# Finding the share of Ti replaced by Mo that gives Ti2CN (R-3m) a desired lattice parameter c

Suppose we need the lattice parameter c of Ti2CN (R-3m) to be 14.9231 Å, within 0.0100 Å. Calculations with CHGNet 0.3.0 in the chgnet package tell us which share of Ti replaced by Mo achieves this. Calculations are available only at the following settings: 0, 7.14, 12.5 and 25 %.

At 7.14 %, the first run gives 14.8937 Å.

That falls short of the target. To learn which direction helps, we make a second run at 12.5 %, which gives 14.9225 Å.

That is close enough to the target of 14.9231 Å, and the search stops.